The aim is to find, among 14 crystals that contain nitrogen, one with a band gap of 3.4 eV, within 0.1 eV. Candidates are calculated one by one with PW91 in ABINIT. Before these calculations, each structure was relaxed with PBE. Each candidate's mean atomic mass, known beforehand, is given below.

| candidate | mean atomic mass (u) |
|---|---|
| ScInN2 (P-1) | 46.9 |
| AlIn3N4 (Cmmm) | 53.4 |
| Ga3AlN4 (Pm) | 36.5 |
| ScInN2 (Cm) | 46.9 |
| GaN (zinc blende) | 41.9 |
| AlN (zinc blende) | 20.5 |
| GaAl3N4 (P-43m) | 25.8 |
| NbN (wurtzite) | 53.5 |
| NbN (NiAs type) | 53.5 |
| Hf2GeSn3N8 (Pm) | 64.1 |
| Ta2NbCN2 (Amm2) | 82.5 |
| CrN (I4/mmm) | 33.0 |
| Ta3CN2 (Amm2) | 97.1 |
| TcN (NiAs type) | 55.5 |

For crystals that contain nitrogen, earlier results link a higher mean atomic mass to a smaller band gap in most cases, which helps pick the next candidate.

The search starts with Ta2NbCN2, which gives 0.0 eV.

The result falls short of the target, so a crystal with a lower mean atomic mass follows. GaAl3N4, with 25.8 u, gives 3.3 eV.

The result lies within the tolerance, so this is the crystal being sought.